We want to find the pressure at which Mg2Sn (antifluorite) has a volume per atom of 23.944 Å³, with a tolerance of 0.200 Å³. To do this, we run r2SCAN calculations in VASP 6.6.1 at several settings. The available settings are 0, 2, 4, 6 and 8 GPa. Any answer therefore has to be one of these values.

Our first calculation is at 0 GPa. The result is 25.629 Å³.
The result so far is too high. Since pressure lowers the volume per atom, the next setting should lie on the side that corrects this, so we ran 2 GPa, which gave 24.641 Å³.
A linear estimate from the last two runs puts the target at roughly 3.4 GPa. The nearest setting available is 4 GPa, and the run there yields 23.814 Å³.
The value is within the tolerance, which completes the search after three runs.